# Picking one of the crystals that contain lanthanum by its elastic constant C11

This section searches 14 crystals that contain lanthanum for one with an elastic constant C11 of 242 GPa. A deviation of 9 GPa is allowed. Each candidate is calculated separately with SevenNet-l3i5 in SevenNet. Earlier calculations give the mean nearest-neighbour distance for every candidate. We collect them in the following table.

```
candidate,mean nearest-neighbour distance (Å)
LaTaSiGeO8 (I-4m2),1.8036
La2SnPbO6 (R-3),2.2048
LaTaS2O2 (R-3m),2.4402
LaTa2CuO7 (I-4m2),2.0358
LaScO3 (P3m1),2.1948
LaYAl2O6 (P4/mmm),2.0363
LiLaTi2O6 (P4/mmm),2.0933
LaY2TiO6 (P3m1),2.2408
La2In8Co (P4/mmm),3.0758
La2LuScO6 (P-6m2),2.1838
LaFeS3 (cubic perovskite),2.4508
LaAl2B (P6_222),2.4261
La2TiZnO6 (Fm-3m),2.1161
La3ZrO (Pm-3m),2.7523
```

Earlier results for crystals that contain lanthanum show a trend. Those with a larger mean nearest-neighbour distance mostly have a lower elastic constant C11. We use this to guide the choice.

The first candidate is La2In8Co. Its elastic constant C11 comes out as 83 GPa.

The result falls short of the target. The next crystal needs a smaller mean nearest-neighbour distance. LaTaS2O2 fits this with 2.4402 Å. Its result is 161 GPa.

This is too low. The next choice is LiLaTi2O6, which has a smaller mean nearest-neighbour distance of 2.0933 Å. Its result is 307 GPa.

Following a linear estimate, the target should lie at a mean nearest-neighbour distance of about 2.2477 Å. No remaining crystal is closer to this than LaY2TiO6, at 2.2408 Å. Its result is 125 GPa.

From the last two results, a straight line points to a mean nearest-neighbour distance near 2.1460 Å. Among those left, La2TiZnO6 has the closest value, 2.1161 Å. The calculation gives 248 GPa.

The target of 242 GPa is met within the tolerance. The search over crystals took five runs.